We searched among 13 films that contain arsenic for one with an electron affinity of 3.76 eV, within 0.04 eV, calculating the electron affinity with RPBE in GPAW for one candidate at a time. Structural relaxation had been carried out separately with PBEsol before the properties were computed. The candidates and their band gap, taken from earlier calculations, are summarised in the following table.

```
candidate	crystal structure	film	band gap (eV)
GaInAsN(11-20)	P3m1	5.4 Å	0.25
AlAs(11-20)	wurtzite	6.0 Å	1.02
B2SbAs(11-20)	R3m	7.1 Å	0.42
InAs(10-10)	wurtzite	14.9 Å	0.58
Al2Ga4SbAsP4(11-20)	–	8 Å, As at the surface	1.04
Al5As2P3(100)	Imm2	7.9 Å	1.35
K4ZnAs2(11-20)	R-3m	14.2 Å	0.48
AlGa3As2P2(010)	Cm	7.9 Å	1.22
AlInAsP(010)	Cc	8.2 Å	1.41
In2SbAs(11-20)	P3m1	4.4 Å	1.58
Cu2AsBr(11-20)	P3m1	5.3 Å	0.41
Mg2AsCl(11-20)	R3m	6.5 Å	0.71
AlGa2AsP2(11-20)	P3m1	5.9 Å	0.40
```

Earlier results for films that contain arsenic show that those with a larger band gap mostly have a smaller electron affinity, and this trend guided the choice among the candidates.

The first candidate, Al5As2P3(100), gives an electron affinity of 4.20 eV. As the value lies above the target, the search continued with In2SbAs(11-20), which has a larger band gap of 1.58 eV and gives 3.44 eV. A straight line through the last two results puts the target at a band gap of about 1.48 eV. Of those left, AlInAsP(010) comes nearest (1.41 eV), and it gives 3.75 eV. With agreement within the tolerance, this crystal is the one sought, found after three runs.